Finding the right pressure for a chosen band gap in Zn2CdHgS4 (Cm)

For Zn2CdHgS4 (Cm), the aim is a band gap of 0.91 eV, within 0.01 eV. The question is what pressure gets there, and PBE calculations in VASP answer it. The calculations can only be run at a fixed set of settings: 0, 1.5, 3 and 6 GPa.

To begin with, a calculation at 0 GPa yields 0.81 eV. With the first run at a limit of the range and its value too low, the remaining candidates all lie on one side. Trying 1.5 GPa next gives 0.86 eV.

By a linear estimate from the last two runs, the target lies near 3.0 GPa. The run at 3 GPa, the nearest setting available, gives 0.91 eV. That meets the target within the tolerance, so no further runs are needed.